### The mean nearest-neighbour distance of HfS2 (CdI2 type) as a function of biaxial strain in the (0001) plane

We want to find the biaxial strain in the (0001) plane at which HfS2 (CdI2 type) has a mean nearest-neighbour distance of 2.5520 Å, to within 0.0020 Å. The calculations use PBE+D3(BJ) in VASP. Only the settings -2, -1, 0, +1 and +2 % can actually be computed here.

Our first calculation is at 0 %, and it gives 2.5358 Å. We are too low at the moment. Recall that stretching a crystal usually moves its atoms apart. Following that, we try +2 % next, which gives 2.5513 Å. This is within the tolerance, and no further runs are needed.